The question was which of 11 crystals that contain phosphorus has a band gap of 1.236 eV, within 0.050 eV. I calculated the band gap one candidate at a time with PBE in the unnamed plane-wave code.

Here are the known values of the mean atomic mass for all the candidates.

```
candidate     structure  mean atomic mass (u)
BaCdPF           P4/nmm                  74.9
Al4In2As5P           Cm                  61.9
ZnSnP2            P-4m2                  61.5
TaNb3AsP3            Cm                  78.4
GdPd2P2          I4/mmm                  86.4
InP         zinc blende                  72.9
Al4GaAs4P           R3m                  50.8
Ga4In4As7P           Pm                  80.8
Ga3As2P            P3m1                  65.0
Ta4AsP3              C2                 111.5
Al6SbAs3P2           Cm                  47.5
```

Earlier results for crystals that contain phosphorus show that those with a higher mean atomic mass mostly have a smaller band gap, so I used that to guide the choice.

1. ZnSnP2 came first and gave 0.445 eV.
2. The value was below the target. Going to a lower mean atomic mass meant Al6SbAs3P2, at 47.5 u, which gave 1.333 eV.
3. The last two results, joined by a straight line, point to a mean atomic mass of about 49.0 u. Among those left, Al4GaAs4P is closest with 50.8 u. Its result was 1.257 eV.

Since this is within the tolerance, this crystal is the answer, found after three runs.